Crystals of three elements with a target longitudinal speed of sound: a computational search

We search 12 crystals of three elements for a longitudinal speed of sound of 4.3 km/s, allowing a tolerance of 0.1 km/s. Each candidate is treated individually with UPET at the PET-OMat-S level.

The mean nearest-neighbour distance of each candidate, known from earlier calculations, is listed below.

| candidate | mean nearest-neighbour distance (Å) |
|---|---|
| Ni2CuSn (Ama2) | 2.556 |
| ZrWN (P3m1) | 2.182 |
| Ga4FeIr3 (Im-3m) | 2.615 |
| MgZnSn (half-Heusler) | 2.798 |
| TiTa2Co9 (P4/mmm) | 2.543 |
| Li18Ga5Si3 (P3m1) | 2.565 |
| Na3I2Br (P-6m2) | 3.173 |
| KAsS2 (R-3m) | 2.766 |
| Ti2SnP (P6_3/mmc) | 2.540 |
| NbSi2C3 (P3m1) | 1.941 |
| Cu3TeSe (P4mm) | 2.513 |
| Li2AlPt (F-43m) | 2.617 |

Within crystals of three elements, a larger mean nearest-neighbour distance has mostly been found together with a lower longitudinal speed of sound in previous results, and this observation informs which candidate is examined next.

The first candidate is Ni2CuSn, with a calculated longitudinal speed of sound of 4.8 km/s.

The result being too high, the search proceeds to Li2AlPt, whose mean nearest-neighbour distance of 2.617 Å is larger. It returns 4.3 km/s.

With this result, the desired crystal has been found after two runs in total.